This entry determines, by calculations with PET-OMAD-S in UPET, the biaxial strain in the (100) plane that brings the strain normal to the plane of CdAgIrSn (P2_1) to −1.38 % within 0.10 %. Runs can be performed only at -1.6, -0.8, +0.8 and +1.6 %.

The initial run is made at +0.8 % and gives −0.67 %. The value so far is too high. Since a crystal that is stretched in a plane usually gets thinner across it, the next setting is +1.6 %, which gives −1.35 %. That result lies within the tolerance, and the search is complete.